At which pressure does the Drude plasma energy of Lu (hcp) come to 4.578 eV, within 0.020 eV? We answer this with calculations using PBEsol in VASP. Calculations were possible only at 0, 2, 4 and 6 GPa.

The first run, at 4 GPa, gives 4.733 eV. This is too high, but a single point does not show the direction, so we make a second run at 2 GPa. The result is 4.566 eV. With this result inside the tolerance, we can stop the search. To hit 4.578 eV exactly, interpolation between the runs suggests about 2.14 GPa.